### A screen of crystals of space group P4/mmm for a chosen volume per atom

We sought, among 11 crystals of space group P4/mmm, one with a volume per atom of 18.01 Å³, within 0.80 Å³. The volume per atom was calculated for one candidate at a time, using SevenNet-l3i5 in SevenNet 0.13.0. For every candidate, the mean atomic mass is available beforehand, as listed below.

\begin{tabular}{lr}
\hline
candidate & mean atomic mass (u) \\
\hline
Ba2ZrHfO6 & 64.04 \\
Ga2Ir & 110.56 \\
TaNbO4F2 & 46.98 \\
LaTi2BiO6 & 53.96 \\
Sr3Zr2PbO9 & 53.10 \\
Ti3GeSnC3 & 46.37 \\
MnCo3 & 57.93 \\
SnPbTeSe & 133.12 \\
BaZn4Si3 & 60.39 \\
TlBiTeSe & 154.98 \\
TaClO2 & 62.10 \\
\hline
\end{tabular}

Among crystals of space group P4/mmm, a higher mean atomic mass has mostly gone with a larger volume per atom in earlier results. The search was guided by this relation. The first candidate, TlBiTeSe, gives a volume per atom of 31.59 Å³. Being too high, the value calls for a lower mean atomic mass. For Ba2ZrHfO6, with 64.04 u, the result is 15.13 Å³. Being too low, the value calls for a higher mean atomic mass. For Ga2Ir, with 110.56 u, the result is 17.63 Å³. With this result within the tolerance, the crystal meets the target of 18.01 Å³, and no further candidates were examined.